At which pressure does the lattice parameter a of WGe2 (I4/mmm) reach 3.335 Å, within 0.002 Å? Calculations with PBE in CP2K 2026.2 answer this. Only the settings 0, 1.5, 3 and 4.5 GPa are available for a run, and the search stays within them.

A first run at 0 GPa returns 3.348 Å. At this point the value is too high. The next run uses 3 GPa, because pressure usually shortens the lattice parameters, and it gives 3.329 Å. The last two runs, joined by a straight line, point to about 2.1 GPa. At 1.5 GPa, the nearest available setting, we find 3.339 Å. No available setting meets the target of 3.335 Å. The neighbouring settings 1.5 GPa and 3 GPa bracket it, yet both miss the tolerance. Of the two, 1.5 GPa comes closest at 3.339 Å, and a linear interpolation places the target near 2.1 GPa.